To find which of 12 crystals of four elements reaches a minimum direct gap of 4.2 eV within 0.2 eV, the candidates are calculated in turn with HSE06 in VASP. The crystal structures used here were relaxed beforehand with PBEsol.

The candidates are listed below together with their mean atomic mass, which does not need to be calculated.

```
candidate	mean atomic mass (u)
Rb2MgC2O6 (R-3m)	29
GePbSeS (R3m)	98
ZrPbBi2O6 (R32)	81
CaLiGaAs2 (P3m1)	53
NbPb2AsO6 (Pmm2)	68
ScAlGa2N4 (P-42m)	33
YSc2Ga3N6 (P3m1)	39
Cd6TeSe4S (P3m1)	96
CaGaInTe4 (I-4)	105
Mg2ZnHgTe4 (Cm)	103
Zn2GeSnO6 (R3)	42
BaZr2PbO6 (I4mm)	62
```

The choice of candidates is guided by earlier results for crystals of four elements: there, a higher mean atomic mass mostly comes with a smaller minimum direct gap.

The first crystal to be calculated is NbPb2AsO6, and the result is 1.5 eV. The result is below the target. The search therefore moves to a crystal with a lower mean atomic mass, Rb2MgC2O6 (29 u), which gives 6.2 eV. From the last two points, a straight line predicts a mean atomic mass of roughly 46 u. The nearest remaining crystal is Zn2GeSnO6, with 42 u. It yields 3.2 eV. The last two results, joined by a straight line, meet the target at a mean atomic mass of about 38 u. Of the remaining crystals, YSc2Ga3N6 (39 u) is closest. It gives 2.4 eV. Contrary to the rule of thumb, YSc2Ga3N6 lies further from the target than the previous candidate. This shows that the mean atomic mass is not the only factor, and the search goes on. Because the value is too low, the search turns to ScAlGa2N4, which has a lower mean atomic mass (33 u). The calculation gives 4.2 eV. That meets the target of 4.2 eV within the tolerance, and the search stops after five runs.